# Finding the biaxial strain in the (11-20) plane that gives WO3 (P6/mmm) the in-plane stress I want

The question is at which biaxial strain in the (11-20) plane the in-plane stress of WO3 (P6/mmm) reaches 5.3 GPa, within 1.0 GPa, and PBEsol calculations in the unnamed code are used to find it. Keep in mind that the available settings are limited to -2.4, -1.2, +1.2 and +2.4 %.

A first calculation at +2.4 % comes out at 11.0 GPa.

The value so far is too high, and since more stretching needs more tensile stress, the next setting to try is +1.2 %, which gives 5.8 GPa.

The result is within the tolerance, which ends the search after two runs.